Calculations with PBEsol in VASP are made for one candidate at a time, to find which of 15 films that contain oxygen has an ionisation energy of 7.849 eV within 0.100 eV. For each candidate, the mean nearest-neighbour distance from earlier calculations is shown in the table.

| candidate | crystal structure | film | mean nearest-neighbour distance (Å) |
|---|---|---|---|
| ScTaO4(100) | I-4m2 | 7.8 Å | 1.94 |
| GeSnO4(010) | Cmmm | 6.6 Å | 1.93 |
| TiO2(001) | Pbcn | 12.2 Å | 1.85 |
| HfSnO4(100) | Cmmm | 6.8 Å | 2.00 |
| SnSiO4(010) | Cmmm | 6.4 Å | 1.85 |
| HfTiO4(100) | C2 | 4.9 Å | 1.86 |
| SnO2(100) | – | 11 Å, O at the surface | 2.04 |
| Ta2CoO6(001) | P4_2/mnm | 4.5 Å | 1.85 |
| Mg3ZnSn2O6(100) | – | 13 Å, Sn at the surface | 2.09 |
| KBrO4(001) | I4_1/a | 13.0 Å | 1.84 |
| ZrSiO4(110) | I4_1/amd | 9.4 Å | 1.72 |
| BiVO4(001) | I4_1/a | 8.7 Å | 1.83 |
| Ba2PbO4(001) | I4/mmm | 19.9 Å | 2.30 |
| Bi2O3(001) | P-42_1c | 8.3 Å | 2.14 |
| La2O3(0001) | P-3m1 | 18.1 Å | 2.41 |

Among films that contain oxygen, a lower ionisation energy is mostly seen where the mean nearest-neighbour distance is larger, according to earlier results. This guides the selection.

An ionisation energy of 7.282 eV is obtained for the first candidate, SnO2(100).

Too low a value is obtained, so the search moves to a smaller mean nearest-neighbour distance. For ScTaO4(100), with 1.94 Å, the result is 7.100 eV.

Against the rule of thumb, the result for ScTaO4(100) lies further from the target, so other factors besides the mean nearest-neighbour distance must play a role. The search continues. As the value is too low, BiVO4(001) is calculated next, its mean nearest-neighbour distance being smaller at 1.83 Å. The result is 7.169 eV.

This is too low, so a crystal with a smaller mean nearest-neighbour distance is taken next: ZrSiO4(110), with 1.72 Å. It gives 7.843 eV.

This crystal matches the target of 7.849 eV, and the search is stopped.